We wanted to find the biaxial strain in the (0001) plane at which ZnTe (P6_3mc) had a mean nearest-neighbour distance of 2.642 Å, give or take 0.001 Å. For that we ran AM05 in VASP 6.6.1. Only the settings -1, 0, +1 and +2 % are admissible for the calculations.

To begin with we ran at 0 %, and the result was 2.634 Å. At this point the value was too low. We knew that stretching a crystal usually moves its atoms apart, so we moved to +2 %, which gave 2.645 Å. A straight line through the last two runs reached the target at about +1.5 %. The nearest setting available was +1 %, and it gave 2.642 Å. This was close enough to 2.642 Å, so no further runs were needed.